**Crystals that contain antimony screened for volume per atom**

Goal: find, among 9 crystals that contain antimony, a crystal whose volume per atom is within 0.8 Å³ of 37.9 Å³. The volume per atom of each candidate is calculated separately with PBE in VASP. The mean atomic mass of each candidate is known in advance:

```
candidate  structure  mean atomic mass (u)
Al4BSbP2      P4/mmm                    38
In2BiSb          R3m                   140
RuSb3         P4/mmm                   117
Ba3SbS2       P4/mmm                   100
Al3B2Sb         Cmmm                    37
CuSb3       P6_3/mmc                   107
GaSb3          Fm-3m                   109
In3Sb         I4/mmm                   117
GeSb2Te4          P1                   118
```

Earlier results for crystals that contain antimony show that those with a higher mean atomic mass mostly have a larger volume per atom. This guides the choice of candidates.

We start with In3Sb: 28.1 Å³. Below target, so the search moves to In2BiSb, with a higher mean atomic mass (140 u), and obtains 38.3 Å³. This crystal meets the target of 37.9 Å³, and the search stops here.